This section seeks, among 11 crystals that contain sodium, one whose effective hole mass is 2.887 mₑ within 0.100 mₑ. Each candidate is calculated in turn with r2SCAN in VASP. For each candidate, the band gap is already known from earlier calculations and is given in the following table.

<table>
<tr><th>candidate</th><th>structure</th><th>band gap (eV)</th></tr>
<tr><td>Na2Mg2SbP</td><td>P4mm</td><td>1.335</td></tr>
<tr><td>NaYS2</td><td>R-3m</td><td>2.709</td></tr>
<tr><td>KNaIn2Te4</td><td>I422</td><td>1.199</td></tr>
<tr><td>NaMgGaO3</td><td>C2/c</td><td>2.918</td></tr>
<tr><td>Na2TeO3</td><td>P-3</td><td>3.631</td></tr>
<tr><td>Na2MgSiO4</td><td>C222_1</td><td>4.457</td></tr>
<tr><td>KNaCl2</td><td>Cmcm</td><td>4.043</td></tr>
<tr><td>Na6ZnS4</td><td>P6_3mc</td><td>2.769</td></tr>
<tr><td>Na2TaO3</td><td>C2/m</td><td>0.986</td></tr>
<tr><td>K3NaIn4Te8</td><td>P422</td><td>1.252</td></tr>
<tr><td>NaLiY2S4</td><td>Cm</td><td>2.153</td></tr>
</table>

Earlier results for crystals that contain sodium show that those with a larger band gap mostly have a larger effective hole mass. This guides the choice among the candidates.

1. Starting with Na2TaO3, the calculation gives 1.826 mₑ.
2. With the value too low, NaLiY2S4 follows, having a larger band gap of 2.153 eV. It gives 0.603 mₑ.
3. The result for NaLiY2S4 moved away from the target, against the rule of thumb, so band gap is not all that counts. The search continues. To bring the value up, the next candidate is KNaCl2, whose band gap is larger at 4.043 eV. The result is 4.569 mₑ.
4. The last two results, joined by a straight line, point to a band gap of about 3.241 eV. With 2.918 eV, NaMgGaO3 comes closest of the remaining candidates. Its result is 2.311 mₑ.
5. Since the value is too low, a crystal with a larger band gap is chosen next. This is Na2TeO3, with 3.631 eV, and it gives 2.892 mₑ.

Since the result is close enough to the target of 2.887 mₑ, this is the crystal sought, found after five runs.